# A search through films that contain silicon for a given work function

Calculations with PBEsol in Quantum ESPRESSO 7.5, one candidate at a time, are used to find which of 9 films that contain silicon has a work function of 4.525 eV, allowing 0.060 eV. What earlier calculations tell us about the mean nearest-neighbour distance of the candidates is summarised in this table.

```
candidate,crystal structure,film,mean nearest-neighbour distance (Å)
PdPtSi2(010),Pmc2_1,12.0 Å,2.40
Pd2Si(10-10),P-62m,11.2 Å,2.41
HfTiSi4(001),P2/c,4.2 Å,2.45
Hf2TiSi3(100),–,"10 Å, Ti at the surface",2.53
SrScSi2Sn2(010),Amm2,4.2 Å,2.81
LaNi2Si(11-20),R-3m,6.0 Å,2.43
YNiSi3(100),Cmmm,7.8 Å,2.39
HfSiO(100),P4/nmm,6.5 Å,2.21
TiSi(110),rock salt,7.1 Å,2.49
```

The choice is guided by a trend seen in earlier results for films that contain silicon: those with a larger mean nearest-neighbour distance mostly have a smaller work function.

The search starts with Pd2Si(10-10), which gives 4.836 eV. Since the value is above the target, the search moves to a crystal with a larger mean nearest-neighbour distance, namely TiSi(110) (2.49 Å), which gives 4.509 eV. The result sits close enough to the target to settle the matter, and the search ends with this crystal after two runs.